Among 14 crystals that contain tungsten, I'm looking for one whose band gap comes to 0.75 eV, within 0.03 eV. Method: HSE06@PBE in GPAW 26.7.0, one candidate per run. Before these calculations, the structures had been relaxed with rev-vdW-DF2. Each candidate's mean atomic mass is already available. The list:

| candidate | mean atomic mass (u) |
|---|---|
| WTeS (R3m) | 114 |
| WTeSe (P3m1) | 130 |
| NbReW2S8 (Pmm2) | 75 |
| W3MoTe6Se2 (Pmm2) | 131 |
| WMoTe4 (P3m1) | 132 |
| WTeS (Cm) | 114 |
| WMoCl4O4 (Pm) | 49 |
| Au2WS4 (P-42m) | 101 |
| W2SeS3 (P3m1) | 90 |
| W2Mo2Te7Se (P3m1) | 128 |
| WMoSe4 (P-6m2) | 99 |
| WMo3Te5S3 (Pm) | 100 |
| WMoTe4 (Pmmn) | 132 |
| W2Te3Se (P-6m2) | 138 |

The choice leans on earlier results for crystals that contain tungsten, where a higher mean atomic mass has mostly meant a smaller band gap. Starting with W3MoTe6Se2, the calculated band gap is 1.11 eV. Too high. Going to a higher mean atomic mass, I picked W2Te3Se (138 u), which gives 0.73 eV. This result fits, so this crystal is the answer and the search ends.